Choosing among crystals of three elements by density

We search 14 crystals of three elements for a density of 3.68 g/cm³, with a tolerance of 0.40 g/cm³, calculating one candidate at a time with SevenNet-0 in SevenNet 0.13.0.

We already know the mean atomic mass of all the candidates. The values are listed below.

```
candidate  structure  mean atomic mass (u)
CaTiO3        I4/mcm                  27.2
W5Mo2N7        P-6m2                  86.4
CaSnS2          R-3m                  55.7
YScO3           Pnma                  36.4
Y3TaO7          Cmcm                  50.9
NaYSe2          R-3m                  67.5
Na3CoF6        Fm-3m                  24.2
HfTiO4         P-4m2                  48.4
CuAu2Sn      Heusler                 144.0
Zr4CuAg         C2/m                  89.4
Y2In8Co       P4/mmm                 105.0
HfSi2N4        I-42d                  41.5
PtSnS4          Imma                  73.7
HfTa2O6        P-3m1                  70.7
```

In earlier results for crystals of three elements, crystals with a higher mean atomic mass have usually had a higher density. The search makes use of this trend. Our first candidate, PtSnS4, gives 5.27 g/cm³. Since the value is too high, we try CaSnS2, whose mean atomic mass is lower at 55.7 u. The result is 3.73 g/cm³. That matches the target of 3.68 g/cm³ within the tolerance, and the search is complete after two runs.